**TiN (rock salt): the biaxial strain in the (001) plane required for a given density**

For TiN (rock salt), the biaxial strain in the (001) plane was sought at which the density equals 5.064 g/cm³, within 0.010 g/cm³. The answer was obtained from PBE calculations in CP2K. The answer has to be looked for among 0, +1.2, +2.4 and +3.6 %, since runs are possible at these settings only.

The first run, at 0 %, gave 5.345 g/cm³.

The run so far gave a value that is too high, and stretching a crystal usually lowers its density. This points towards +2.4 %, which was run next and gave 5.155 g/cm³.

A straight line through the last two results gives about +3.5 % for the target. The nearest available setting is +3.6 %, which gave 5.060 g/cm³.

With this result the target of 5.064 g/cm³ is reached within the tolerance, and the search was ended after three runs.